The question here concerns Ta6SiGe (Pm-3): what biaxial strain in the (001) plane brings its volume per atom to 16.6 Å³, give or take 0.1 Å³? Calculations with MACE-MPA-0, carried out in MACE 0.3.16, provide the answer. The calculations, however, can only be carried out at -2, -1, 0, +1 and +2 %, and at no other settings.

Starting at 0 %, we obtain 16.4 Å³. The result up to this point is too low. It is known that stretching a crystal usually gives it more volume, so the setting has to be shifted accordingly, and with +2 % the calculation gives 16.9 Å³. A linear estimate from the last two runs places the target at roughly +0.8 %, so the next run is at the nearest available setting, +1 %. It gives 16.6 Å³. With this result inside the tolerance, the search stops, having taken three runs in total.

To close this part, the table below summarizes every run in the sequence in which it was carried out.

| strain (%) | volume per atom (Å³) |
|---|---|
| 0 | 16.4 |
| 2 | 16.9 |
| 1 | 16.6 |